## Pressure required for a target lattice parameter a in InSbSe3 (R3m)

This section determines the pressure for which InSbSe3 (R3m) has a lattice parameter a of 3.9609 Å, with a tolerance of 0.0050 Å. The calculations were done with CP2K at the LDA level. Only the settings 0, 2, 4 and 8 GPa can be run.

The first run, at 0 GPa, gives 4.0228 Å. The last value is too high. Because pressure usually shortens the lattice parameters, the search moves to 2 GPa. The result there is 3.9915 Å. A linear estimate from the last two points puts the target near 4.0 GPa. The run at 4 GPa, the closest available setting, gives 3.9626 Å. This meets the target of 3.9609 Å within the tolerance, and the search stops here.